For NaCoO2 (R-3m), the thickness of a film with (11-20) faces is varied until the work function equals 3.46 eV within 0.01 eV. All runs use PBEsol in GPAW. The available settings are limited to 4.3, 5.8, 7.2 and 8.7 Å.

The first run is made at 5.8 Å. Result: 3.39 eV. Too low. Since one run does not show which way to go, 8.7 Å is tried next and gives 3.32 eV. The direction was wrong. A run on the other side, at 4.3 Å, gives 3.46 eV. With this, the target of 3.46 eV is matched within the tolerance. The search ends here.